This section searches 12 crystals that contain fluorine for a density of 3.3 g/cm³, with a tolerance of 0.1 g/cm³. We compute the density of one candidate after another with PBE in VASP 6.6.1.

Before any calculation, we have the mean atomic mass of every candidate, as follows.

```
candidate         structure  mean atomic mass (u)
MgMnF4                 Cmmm                    26
Cs4HI2F                Cmmm                   101
LiRuF6                  R-3                    28
NaF               CsCl type                    21
CaMg3F8               Pm-3m                    22
Rb2GeF6               Fm-3m                    40
RbNbF3     cubic perovskite                    47
Tl3BrF2               P-6m2                   122
Cs3TiF7              P4/mbm                    53
K2CoF4               I4/mmm                    30
Na3Ag2F5               Immm                    38
Na2YTe2F               Cmmm                    68
```

Within crystals that contain fluorine, a crystal with a higher mean atomic mass mostly also has a higher density, according to earlier results. The choice of the next candidate rests on this.

A first calculation, for Tl3BrF2, returns 7.5 g/cm³.

The value lies above the target. We therefore choose NaF, with a lower mean atomic mass of 21 u, and obtain 3.0 g/cm³.

A straight line through the last two results puts the target at a mean atomic mass of about 28 u. Among the remaining candidates, LiRuF6 comes nearest (28 u), and it gives 3.3 g/cm³.

This is the crystal the search looks for, and the search ends after three runs.